The question is which pressure brings the lattice parameter c of KYS2 (R-3m) to 21.0755 Å within 0.0400 Å. I calculate this with PBEsol in Quantum ESPRESSO. Runs were possible only at 0, 2, 4 and 6 GPa, so the answer is limited to these settings.

Starting at 0 GPa, I get 21.7110 Å. So far the result is too high, and pressure usually shortens the lattice parameters. I therefore tried 2 GPa next and got 21.3742 Å. A straight line through the last two runs reaches the target at about 3.8 GPa. The nearest available setting is 4 GPa, which gives 21.1003 Å. It meets the target of 21.0755 Å within the tolerance, so I made no further runs.